Screening crystals that contain arsenic for a prescribed transverse speed of sound

To identify which of 16 crystals that contain arsenic has a transverse speed of sound of 4.3 km/s within 0.1 km/s, we compute the transverse speed of sound of individual candidates sequentially with PBEsol in GPAW. For every candidate, the mean atomic mass is available beforehand and is summarized in the table.

```
candidate            mean atomic mass (u)
GaInCdSiAs4 (I-4)                    78.1
Be2SiGeAsP3 (P1)                     35.8
Na2Be2SbAs (P-6m2)                   43.4
LiAsSe2 (P4/mmm)                     60.0
MgHgPb2As4 (I-4)                    117.4
In2BSbAs2 (Imm2)                     85.3
Al4As3P (Pm-3m)                      45.5
K4ZnAsP (R3m)                        46.8
Cd2SiGeAs4 (I-4)                     78.2
In3SbAs2 (I-4m2)                    102.7
MgHgSn2As4 (I-4)                     95.3
B2SbAs (P-4m2)                       54.6
CsMg4As2P (P4/mmm)                   51.4
CdGeAs2 (I-42d)                      83.7
AlGa3In2As6 (C222)                   76.3
Li4Mg4Bi3As (P-43m)                  68.9
```

As earlier results for crystals that contain arsenic show, candidates whose mean atomic mass is higher usually have a transverse speed of sound that is lower. The search is steered by this trend.

We begin with LiAsSe2, for which the transverse speed of sound comes out as 2.6 km/s.

The value lies below the target. The next candidate, Na2Be2SbAs, has a lower mean atomic mass of 43.4 u and gives 2.9 km/s.

With the result too low, Be2SiGeAsP3 is selected for its lower mean atomic mass (35.8 u). Its calculated value is 4.3 km/s.

With this result, the desired crystal has been found after three runs in total.